### Finding the pressure that gives HfSn3O8 (P-42m) the wanted band gap

I want to find the pressure at which HfSn3O8 (P-42m) has a band gap of 2.44 eV, to within 0.01 eV. The runs use SCAN in VASP. For reference, the settings that can be run are 0, 2, 4 and 6 GPa. Values in between cannot be computed directly.

The first run, at 6 GPa, gives 2.63 eV. The value from the first run, taken at an end of the range, was too high. The settings left to try all lie on the same side of it. Of these, 4 GPa is next, with a result of 2.57 eV. From the last two runs, a linear estimate gives -0.3 GPa. The closest setting available is 0 GPa, and it gives 2.44 eV. With this result inside the tolerance, the search is complete after three runs.